Which of 14 crystals of space group R-3m has a density of 2.0 g/cm³, within 0.3 g/cm³? Candidates are calculated one by one with PBE in VASP.

Mean atomic mass, already available, per candidate:

```
candidate  mean atomic mass (u)
Ti3S2                        42
Mg5O                         23
Zn3Se2                       71
B3C                          11
ZrWSe3                      102
ScGa5S                       61
Ga2InO                       68
Ir2C                        132
V2W                          95
Cd3O4                        57
GaMo                         83
Be2As                        31
TiGe                         60
Si2B3                        18
```

Earlier results for crystals of space group R-3m show that a higher mean atomic mass mostly comes with a higher density. This guides the choice of candidate.

Run 1, Ir2C: 17.7 g/cm³.

Result too high. Next candidate B3C, mean atomic mass 11 u, lower than before. Result 2.2 g/cm³.

The result is close enough to 2.0 g/cm³, so this crystal is the one. Search finished.